Progress report: biaxial strain in the (010) plane and the in-plane stress of TiAl2NiCu4 (Pmmm)

For TiAl2NiCu4 (Pmmm), I want to know at which biaxial strain in the (010) plane the in-plane stress equals 1.949 GPa to within 0.400 GPa. I run the unnamed code with r2SCAN at a series of settings to find out. I can only run calculations at the following settings: -2, -1, +1 and +2 %.

My first calculation was at -2 %. The result is -4.441 GPa.

The value so far was too low. Since more stretching needs more tensile stress, I moved to -1 %, on the side this points to, and obtained -2.220 GPa.

Drawing a straight line through the last two results, I estimate the target at roughly +0.9 %. I ran the closest available setting, +1 %, and got 2.219 GPa.

The run at +1 % gives 2.219 GPa, which meets the target. I needed three runs.

The runs described in this report are summarised below in the order they were made.

```
strain (%)  in-plane stress (GPa)
-2                         -4.441
-1                         -2.220
1                           2.219
```